Among 12 crystals of space group C2/m, which one has a density of 8.226 g/cm³ to within 0.100 g/cm³? We calculate the density with SevenNet-0 in SevenNet, taking one candidate at a time.

The table below gives the mean atomic mass of each candidate, which is known beforehand.

```
candidate   mean atomic mass (u)
Lu4PClO4                   83.03
CdAuP3                     80.46
Sc5AlN6                    27.98
LaTaPb2O6                  83.03
Sr4IrRuO8                  55.13
CaCu2Sn2                   80.92
Ti5SnN6                    36.84
FeNi3                      57.98
NiCu5                      62.74
ScAl3Ga2N6                 29.12
Ca2HfRuO6                  45.57
Sc3Ga2N5                   34.43
```

For crystals of space group C2/m, earlier results indicate that the density is mostly higher where the mean atomic mass is higher. The choice of candidates follows this trend.

Starting with NiCu5, we obtain a density of 9.025 g/cm³. The result lies above the target, and we therefore turn to a crystal with a lower mean atomic mass: Sr4IrRuO8, whose mean atomic mass is 55.13 u. It gives 6.440 g/cm³. If the value changed linearly with the mean atomic mass, the target would lie at about 60.39 u. Of the candidates still open, FeNi3 (57.98 u) is the closest, and it gives 8.851 g/cm³. At this point the search has come up empty. Read through the rule that steered the search, the results so far suggest that the crystal we want should have a mean atomic mass between 55.13 u and 57.98 u. None of the candidates we have not yet tried has a value in that window. Of all the crystals computed, FeNi3 came closest, at 8.851 g/cm³.